Calculations with PBE+D3(BJ) in GPAW with local orbitals are used to identify, among 10 sheets that contain tellurium, a crystal with an ionisation energy of 4.93 eV, within 0.02 eV. Candidates are taken one at a time. Values of band gap from earlier calculations are available for all candidates and are given below.

```
candidate,form,band gap (eV)
BiSbTe2Se,2 layers,0.509
Sb2Te2S,2 layers,0.365
Sb2Te3,2 layers,0.583
Bi4Sb2Te9,2 layers,0.543
BiSb3Te4Se2,single layer,0.782
GaTe,single layer,1.550
Sb4Te3S3,single layer,0.684
BiSbTe3,"turned 180°, Te over a deeper Te",0.584
As2Te3,3 layers,0.524
InTe,"parallel, Te over Te",1.242
```

For sheets that contain tellurium, a larger band gap has in earlier results usually been accompanied by a higher ionisation energy. The next candidate was selected accordingly. The search begins with BiSbTe2Se, which gives 4.72 eV. The result lies below the target, so BiSb3Te4Se2, whose band gap is larger at 0.782 eV, is calculated next. It yields 4.84 eV. This result is too low, so a crystal with a larger band gap is taken next: InTe, with 1.242 eV. It gives 4.94 eV. As the result lies within the tolerance, the search ended with this crystal.